# Search for the biaxial strain in the (111) plane at which AlAs (zinc blende) reaches a set density

Aim: the biaxial strain in the (111) plane that brings the density of AlAs (zinc blende) to 3.825 g/cm³, within 0.010 g/cm³. Method: PBEsol+D4 in the unnamed code. The set of settings I can compute is fixed to -2, -1, 0, +1 and +2 %, and no other setting can be checked.

Run 1 is at 0 %. It gives 3.769 g/cm³. So far the value is too low. It is known that stretching a crystal usually lowers its density. I therefore choose -1 % as the next setting and obtain 3.823 g/cm³. That meets the target of 3.825 g/cm³ within the tolerance, and the search ends after two runs.